SiGe (P3m1): finding the strain along [0001] under uniaxial stress that gives the wanted volume per atom

At which strain along [0001] under uniaxial stress does the volume per atom of SiGe (P3m1) come to 21.15 Å³, within 0.03 Å³? We run Tersoff calculations in LAMMPS to find out. At present the workflow accepts just the settings -2, -1, 0, +1 and +2 %.

We start at +2 % and get 21.55 Å³. The result so far is too high. Since stretching a crystal usually gives it more volume, the search moves to 0 %, which gives 21.28 Å³. A straight line through the last two runs reaches the target at about -1.0 %. The nearest available setting is -1 %, and it gives 21.14 Å³. The value is close enough to 21.15 Å³, so no further runs follow.